Which of the copper-doped crystals has the substitution energy we want

The goal: among 12 copper-doped crystals, find a substitution energy of 1.7 eV. Within 0.2 eV is fine. The substitution energy comes from HSE06, run in the unnamed plane-wave code, candidate by candidate.

First, the distance to the site's neighbours of each candidate. These come from earlier calculations.

```
candidate,crystal structure,defect,mean distance to neighbours (Å)
ZrAg5,P4/mmm,"Cu-doped, cell of 24 atoms",2.94
La2GaIn,P4/mmm,"Cu-doped, cell of 32 atoms",3.25
CaF2,fluorite,"Cu-doped, cell of 24 atoms",2.30
AlCo,CsCl type,"Cu-doped, cell of 32 atoms",2.47
AlPt,P2_13,"Cu-doped, cell of 32 atoms",2.63
CdO,rock salt,"Cu-doped, cell of 32 atoms",2.23
Ni2SiO4,spinel,"Cu-doped, cell of 28 atoms",2.08
TaCo3,Cu3Au type,"Cu-doped, cell of 32 atoms",2.57
MgHgS2,Cm,"Cu-doped, cell of 32 atoms",2.33
GeO2,Pbcn,"Cu-doped, cell of 24 atoms",1.91
BeCdGe2P4,I-4,"Cu-doped, cell of 40 atoms",2.28
Ge3N4,P6_3/m,"Cu-doped, cell of 42 atoms",1.89
```

We look at earlier results for copper-doped crystals. Those with a larger distance to the site's neighbours mostly show a lower substitution energy. So we choose with that in mind.

Start with Cu-doped La2GaIn. It comes out at 1.0 eV. That's below the target. We go for a smaller distance to the site's neighbours: Cu-doped AlPt, with 2.63 Å. Result: 1.6 eV. That matches 1.7 eV. This is the one. It took two runs.